# On the strain along [0001] under uniaxial stress required for a given uniaxial stress of B2SbAs (R3m)

For B2SbAs (R3m), the strain along [0001] under uniaxial stress is sought at which the uniaxial stress comes to -8.62 GPa, within 0.80 GPa. Each run is a calculation with PET-OMat-S+D3(BJ) in UPET 0.3.1. The set of settings at which calculations were possible is limited to -3, -1.5, +1.5 and +3 %.

The search begins at -1.5 %, where the value obtained is -4.13 GPa. The search has so far produced a value that is too high. As more stretching needs more tensile stress, the next run is made at -3 %, which returns -8.30 GPa. This lies within the tolerance around the target of -8.62 GPa, and the search ends after two runs.